For Ba2TaBiO6 (R-3), we look for the biaxial strain in the (10-10) plane at which the strain normal to the plane comes to -2.254 %, allowing 0.400 % either way. We use CHGNet 0.3.0 in the chgnet package for each calculation. One practical point before we go on: calculations can be done only at -3, -1.5, +1.5 and +3 %.

Our first run is at -1.5 %. It gives 1.808 %.

The current result is too high. We can use what we know, namely that a crystal that is stretched in a plane usually gets thinner across it, to pick +1.5 % as the next setting. It gives -2.033 %. This falls within the tolerance, so the search is finished.